Among 12 crystals of space group Pm, the one with a band gap of 0.35 eV, within 0.07 eV, was sought. The band gap was calculated for one candidate at a time with LDA in GPAW. The structures used had been relaxed beforehand with PBE.

The mean atomic mass of each candidate is already known and is listed below.

```
candidate,mean atomic mass (u)
In3BiAsP,109.9
Al2Ga3In3N8,45.0
Si5Ge3,44.8
TaNbO5,50.6
Al2Ga2Sb2AsP,67.9
GaIn2Sb2As,103.0
GaInB2N4,32.8
AlInAsP,61.9
ZrSiGeN4,35.4
Ni3PtSi4,60.4
Co2Ni2SiGe3,60.2
Ge2TeS,76.2
```

Among crystals of space group Pm, a higher mean atomic mass has been found in earlier results to go mostly with a smaller band gap, and the choice of candidates was guided accordingly.

1. The first candidate is TaNbO5, whose band gap was calculated as 1.65 eV.
2. This result is too high, so a candidate with a higher mean atomic mass was taken next: In3BiAsP, with a mean atomic mass of 109.9 u. It gave 0.00 eV.
3. A straight line through the last two results indicates a mean atomic mass near 97.3 u. Among those left, GaIn2Sb2As (103.0 u) is nearest and gave 0.00 eV.
4. As the value fell short of the target, Ge2TeS, whose mean atomic mass is lower at 76.2 u, was calculated next and gave 0.38 eV.

The result matches the target of 0.35 eV, and the search among the crystals was ended.